### Tuning the band gap of Ga2CdSe4 (I-4) by biaxial strain in the (001) plane

The question is which biaxial strain in the (001) plane gives Ga2CdSe4 (I-4) a band gap of 1.24 eV, within 0.01 eV. Runs at several settings with LDA in GPAW answer it. Structural relaxation was done beforehand, with r2SCAN. For reference, the available settings are 0, +1.5, +3 and +4.5 %, and no others.

The search starts at 0 %, with a result of 1.26 eV. A value above the target at the outermost setting leaves settings on one side only. The next, +1.5 %, yields 1.24 eV. With this, the target of 1.24 eV is reached within the tolerance, and no further runs are needed.